At which strain along [100] under uniaxial stress does the volume per atom of Mn2PI (Cm) reach 20.30 Å³ within 0.02 Å³? Determined by calculations with PBE in VASP. Of all settings, only -3, -2, -1 and 0 % can be used for runs.

At -2 %: 20.14 Å³.

0 % comes next, because the value is too low and stretching a crystal usually gives it more volume. It yields 20.45 Å³.

A straight line through the last two runs reaches the target at about -1.0 %. The nearest available setting, -1 %, gives 20.30 Å³.

That matches 20.30 Å³ within tolerance, and the search stops here, after three runs.